For TaNbN2 (P-6m2), we need the biaxial strain in the (11-20) plane at which its Fermi velocity comes to 4.078 ×10⁵ m/s within 0.020 ×10⁵ m/s. We find it with PBE runs in ABINIT. We can run at 0, +1, +2 and +3 % only.

We start at 0 % and obtain 4.288 ×10⁵ m/s.

Since the opening run used a limiting setting and its value was too high, only one side is left to try. Running +1 % next gives 4.081 ×10⁵ m/s.

This lies within the tolerance of the target, so the search ends after two runs.